## How the pressure is chosen to give Mg3CdO4 (Pm-3m) a wanted minimum direct gap

At which pressure does the minimum direct gap of Mg3CdO4 (Pm-3m) come to 3.280 eV, within 0.020 eV? This is found out here by a series of calculations with revPBE, carried out in ABINIT 10.8.3. A different method, PBEsol, had been used to relax the crystal structures before these calculations were made. The choice of settings is limited, since a run can be set up only at 0, 1.5, 4.5 and 6 GPa.

To begin with, a calculation is made at 4.5 GPa. It gives 3.426 eV. So far the value is too high. One run is not enough to show which way to go, so the calculation is repeated at 6 GPa, giving 3.499 eV. A straight line through the last two runs reaches the target at about 1.5 GPa. The nearest setting available is 1.5 GPa, where 3.274 eV is obtained. The result is close enough to the target, 3.280 eV, and no further runs are needed. In total, three runs were made.